We search 11 crystals of space group P-6m2 for one with a transverse speed of sound of 3.68 km/s within 0.10 km/s, calculating the transverse speed of sound with r2SCAN in the unnamed code for one candidate at a time. Earlier calculations provide the mean nearest-neighbour distance for every candidate, as the following table shows.

| candidate | mean nearest-neighbour distance (Å) |
|---|---|
| TiNbN2 | 2.18 |
| SiC | 1.77 |
| NbW2CN2 | 2.19 |
| ZrNb2MoN4 | 2.19 |
| Cu3Ag3Sn2 | 2.79 |
| Hf3MoN4 | 2.23 |
| RbPb2AsBr2 | 3.20 |
| Nb2AsP | 2.57 |
| HfMo3N4 | 2.16 |
| BaSrO2 | 2.63 |
| TiTaN2 | 2.16 |

Among crystals of space group P-6m2, a larger mean nearest-neighbour distance mostly goes with a lower transverse speed of sound in earlier results. We use this trend to choose the next candidate.

1. A first calculation for Cu3Ag3Sn2 gives 1.87 km/s.
2. This is too low, so we turn to a crystal with a smaller mean nearest-neighbour distance: Hf3MoN4, with 2.23 Å, gives 3.19 km/s.
3. Since the result is too low, the next candidate has a smaller mean nearest-neighbour distance. For HfMo3N4 (2.16 Å), we obtain 3.74 km/s.

This crystal meets the requirement, and no further candidates need checking.